Selecting a crystal from crystals that contain lanthanum by its band gap

Among 10 crystals that contain lanthanum, the workflow searches for one with a band gap of 1.322 eV within 0.200 eV. The band gap is obtained from PBEsol calculations in Quantum ESPRESSO 7.5, one candidate at a time.

Previous calculations have determined the mean nearest-neighbour distance of each candidate. These values are collected in the table below.

```json
[
  {"candidate": "La4Al3GaO12", "structure": "R-3", "mean nearest-neighbour distance (Å)": 2.02},
  {"candidate": "La2YScBe4O10", "structure": "P1", "mean nearest-neighbour distance (Å)": 1.75},
  {"candidate": "Ca2LaTaO6", "structure": "C2/m", "mean nearest-neighbour distance (Å)": 2.09},
  {"candidate": "LaAs", "structure": "rock salt", "mean nearest-neighbour distance (Å)": 3.06},
  {"candidate": "Li2La2Si3", "structure": "Cmcm", "mean nearest-neighbour distance (Å)": 2.69},
  {"candidate": "La2Pt3Ru3B4", "structure": "P6/mmm", "mean nearest-neighbour distance (Å)": 2.30},
  {"candidate": "La2CdMoO6", "structure": "R-3", "mean nearest-neighbour distance (Å)": 2.10},
  {"candidate": "La4Hf3TiO14", "structure": "R-3m", "mean nearest-neighbour distance (Å)": 2.11},
  {"candidate": "La2CdSnO6", "structure": "P2_1/c", "mean nearest-neighbour distance (Å)": 2.14},
  {"candidate": "LaSn3", "structure": "Cu3Au type", "mean nearest-neighbour distance (Å)": 3.35}
]
```

For crystals that contain lanthanum, earlier results indicate that the band gap is mostly smaller where the mean nearest-neighbour distance is larger. The search uses this to decide which candidate to try.

1. The search begins with La2YScBe4O10, which gives 4.247 eV.
2. The last result exceeds the target, so La2Pt3Ru3B4 is calculated next, with a larger mean nearest-neighbour distance of 2.30 Å. It gives 0.000 eV.
3. The last two results, joined by a straight line, meet the target at a mean nearest-neighbour distance of about 2.13 Å. Of the remaining crystals, La2CdSnO6 (2.14 Å) is closest. It gives 1.268 eV.

This value matches 1.322 eV within the tolerance, so this crystal is the one that was looked for.